For Ge3SnS4 (C2/m), we look for the biaxial strain in the (001) plane that brings the volume per atom to 20.88 Å³, within 0.04 Å³. Each run uses r2SCAN in VASP. The runs are limited to -3, -2, -1 and 0 %, and nothing in between.

We start at 0 % and get 21.16 Å³. Right now we are too high. Here the physics helps: stretching a crystal usually gives it more volume. That points us to −1 %, which gives 20.86 Å³. We are within the tolerance now, so we can stop. In total it takes two runs.